The aim is to find, among 11 crystals of space group P2/m, one with a density of 5.947 g/cm³, within 0.100 g/cm³. Candidates are calculated one after the other with rigid-ion Morse in LAMMPS. Known beforehand for all candidates is the mean atomic mass, given here:

| candidate | mean atomic mass (u) |
|---|---|
| SiGe3O8 | 31.2 |
| Ti3SiO8 | 25.0 |
| SiSn3O8 | 42.7 |
| Ca5ZnO6 | 30.1 |
| Mg4ZrSnO8 | 31.1 |
| CoNi3O4 | 37.4 |
| ZrSi2GeO8 | 29.0 |
| Si3SnO8 | 27.6 |
| Zr2GeSnO8 | 41.8 |
| GeSn3O8 | 46.4 |
| Si3GeO8 | 23.7 |

The search is guided by earlier results for crystals of space group P2/m, in which a higher mean atomic mass mostly came with a higher density.

First, Mg4ZrSnO8 is calculated. Result: 4.531 g/cm³.

The result falls short of the target. Next comes Zr2GeSnO8, whose mean atomic mass is higher at 41.8 u. Result: 5.926 g/cm³.

This crystal is the one sought, and the search stops after two runs.